This section asks one question. What biaxial strain in the (0001) plane gives Al2PN (R3m) a density of 2.718 g/cm³, within 0.008 g/cm³? Runs with PBE+D3(BJ) in VASP settle it. The calculations can be done at -2, -1, 0, +1 and +2 % only.

At 0 %, the first run yields 2.764 g/cm³.

The current result is too high. Because stretching a crystal usually lowers its density, the search turned to +1 %, which gave 2.721 g/cm³. This is close enough to the target of 2.718 g/cm³. The search stops here.